# Screening crystals of space group Pm that contain selenium for a target band gap

Using LDA in GPAW, we look for a crystal with a band gap of 0.389 eV, within 0.020 eV, among 9 crystals of space group Pm that contain selenium. The candidates are calculated one by one. All calculations start from structures relaxed beforehand with PBEsol. We already know the mean atomic mass of all candidates. They are listed below.

```json
[
  {"candidate": "Zn2Hg4Te3Se3", "mean atomic mass (u)": 129.40},
  {"candidate": "Mg2Cd2HgSe4S", "mean atomic mass (u)": 82.20},
  {"candidate": "Zn3HgSe4", "mean atomic mass (u)": 89.08},
  {"candidate": "PdPt7Se8", "mean atomic mass (u)": 131.48},
  {"candidate": "Zn8Cd2TeSeS8", "mean atomic mass (u)": 60.55},
  {"candidate": "ZnCdSeS", "mean atomic mass (u)": 72.21},
  {"candidate": "Ge2BiSb3Se8", "mean atomic mass (u)": 96.52},
  {"candidate": "Zr3HfSe8", "mean atomic mass (u)": 90.33},
  {"candidate": "Ge4Bi3SbSe10", "mean atomic mass (u)": 101.61}
]
```

For crystals of space group Pm that contain selenium, a higher mean atomic mass mostly goes with a smaller band gap, according to earlier results. This helps us decide which candidate to try.

First we calculate Zn8Cd2TeSeS8 and obtain 0.463 eV. The result is above the target. We therefore pick a crystal with a higher mean atomic mass, ZnCdSeS (72.21 u), and get 0.804 eV. Unexpectedly, ZnCdSeS lands further from the target than before. The mean atomic mass alone does not decide the result. We keep searching. Since we are above the target, we move to a higher mean atomic mass and try Ge4Bi3SbSe10, with a mean atomic mass of 101.61 u. This gives 0.173 eV. Drawing a straight line through the last two points, we expect the target at a mean atomic mass of about 91.55 u. We pick Zr3HfSe8, whose mean atomic mass of 90.33 u is nearest, and get 0.397 eV. That meets the target of 0.389 eV within the tolerance, so this is the crystal we wanted.